### Matching a wanted band gap across crystals of space group I-4

Calculations with HSE06@PBE in GPAW, one candidate at a time, look for a band gap of 1.82 eV within 0.20 eV among 12 crystals of space group I-4. The structures used had been relaxed with PBEsol. Already known mean atomic mass per candidate:

```
candidate   mean atomic mass (u)
AlAsO4                        28
Zn4SiSnO8                     38
AlPSe4                        62
ZnCdC4S4N4                    29
Y2WSiO8                       43
BaSrMo2O8                     45
LiLaMo2O8                     39
BNO4                          15
HfZn4SiO8                     43
NaLi3H8N4                      7
Al4Sb2AsP                     57
Zr5HfN8                       53
```

Among crystals of space group I-4, those with a higher mean atomic mass have mostly had a smaller band gap in earlier results, which guides the search. For Zr5HfN8, the first candidate, band gap is 2.72 eV. Above the target, so a higher mean atomic mass is tried next. AlPSe4, at 62 u, gives 1.98 eV. Close enough to 1.82 eV, so this is the crystal sought.